This memo describes a search among 11 crystals of space group P3m1 for a crystal whose maximum zone-centre phonon frequency without LO shift is 271 cm⁻¹, within 20 cm⁻¹. Each candidate is calculated in turn with PBE in the unnamed code.

Earlier calculations give the volume per atom of each candidate, as listed below.

```
candidate  volume per atom (Å³)
Si5GeC6                  10.777
Ga3As2N                  19.578
GaIn2Sb2N                26.970
Si4GeSn                  23.327
Ge13Pb3                  27.273
Mg6TeSe4S                27.400
Hg3SeS2                  28.123
ZrZnSeC                  19.969
Be2CdHgS4                19.894
Ga5InAsP5                22.229
Sc2GaInN4                14.217
```

Since earlier results for crystals of space group P3m1 mostly pair a larger volume per atom with a lower maximum zone-centre phonon frequency without LO shift, the volume per atom of each candidate serves as a guide to its maximum zone-centre phonon frequency without LO shift. We start with Ga5InAsP5, which gives 368 cm⁻¹. That is too high. A candidate with a larger volume per atom is needed, so GaIn2Sb2N (26.970 Å³) comes next and gives 474 cm⁻¹. For GaIn2Sb2N, the value moved away from the target rather than toward it. The volume per atom is therefore not all that counts, and the search goes on. Since the value is too high, the next choice is Hg3SeS2, with a larger volume per atom of 28.123 Å³. The result is 259 cm⁻¹. This is the crystal the search was looking for.